The shear modulus of crystals that contain indium: a search for a set value

Here we have 8 crystals that contain indium. We want one whose shear modulus is 81 GPa, give or take 1 GPa. The runs use MACE-MPA-0 in MACE 0.3.16, one candidate at a time. The table shows the formation energy for each candidate. These values come from earlier calculations.

| candidate | formation energy (eV/atom) |
|---|---|
| TaInSi2O8 (I-4m2) | −2.63 |
| Al3InPd2 (Fmm2) | −0.49 |
| Al2GaIn3Sb3As3 (Pmm2) | −0.21 |
| AlIn4As5 (R3m) | −0.27 |
| Mg2InCuSe4 (P1) | −0.81 |
| InSn3 (I-42d) | 0.03 |
| Ga4InP5 (R3m) | −0.37 |
| In8AuPd (C222) | −0.17 |

Among crystals that contain indium, a higher formation energy mostly goes with a lower shear modulus. Earlier results show this. It guides our choice. The search begins with Ga4InP5, which gives 39 GPa. This is too low. So we pick a crystal with a lower formation energy: TaInSi2O8, with −2.63 eV/atom. It gives 80 GPa. We have found a match. TaInSi2O8 gives 80 GPa.